# A worked example: the band gap of Ta3NbO10 (Cm) as a function of the biaxial strain in the (001) plane

Suppose we need the band gap of Ta3NbO10 (Cm) to be 3.624 eV, to within 0.040 eV. At which biaxial strain in the (001) plane does that happen? Calculations with evGW@r2SCAN in VASP 6.6.1 can tell us. These calculations start from structures that had already been relaxed with HSE06. In this tutorial, the only settings we can run are -1.6, -0.8, 0 and +1.6 %.

Our first try is at 0 %, and it gives 3.820 eV.

That is too high. With only one run, we do not yet know which way to go, so a second run is made at +1.6 %. It gives 3.623 eV. This result is close enough to the target of 3.624 eV, and the search stops here after two runs.